For Ca2GeO4 (I4/mmm), the band gap is to reach 3.83 eV, within 0.01 eV. The strain along [110] under uniaxial stress needed for this is found with r2SCAN calculations in VASP. Runs are available only at 0, +0.5, +1 and +1.5 %.

Starting at +1 %, the value is 3.86 eV.

The value is too high. The direction is not yet known. A second run at 0 % gives 3.92 eV.

A linear estimate from the last two runs puts the target near +1.50 %. The closest available setting is +1.5 %, which gives 3.83 eV.

The result is close enough to the target. The search took three runs.

All runs described above are collected in the following table. They appear in the order of calculation.

| strain (%) | band gap (eV) |
|---|---|
| 1 | 3.86 |
| 0 | 3.92 |
| 1.5 | 3.83 |